We look for the biaxial strain in the (001) plane that brings the mean nearest-neighbour distance of MgZn3Se3S (Pm) to 2.467 Å, allowing a deviation of 0.001 Å. The runs are MACE-MPA-0 calculations carried out in MACE. Here the available settings are -2, -1, 0, +1 and +2 %, and results exist for no others.

The first run, at 0 %, gives 2.460 Å. We know that stretching a crystal usually moves its atoms apart. With the value so far too low, this tells us to continue with +1 %, and that run yields 2.467 Å. This meets the target of 2.467 Å within the tolerance, which ends the search.